**Finding the share of Te replaced by Se that gives MoTe2 (single layer) a desired lattice parameter b**

At which share of Te replaced by Se does the lattice parameter b of MoTe2 (single layer) come to 6.2762 Å, within a tolerance of 0.0030 Å? To answer this, a series of PBEsol calculations was run in GPAW 26.7.0. Calculations are available only at 0, 25, 50, 75 and 100 %, so the answer can be given only in terms of these settings.

Starting at 75 %, the first run returns 6.0472 Å. With the value too low and only one point available, it is unclear which way the setting should move, so a further run is made at 100 %, where the result is 5.8944 Å. The change took the result further from the target, so the next calculation is made on the other side, at 50 %, and returns 6.2689 Å. Since the step moved towards the target but did not reach it, the next run goes further in the same direction, to 25 %, and returns 6.2761 Å. With this value inside the tolerance, the search is complete, having taken four runs in total.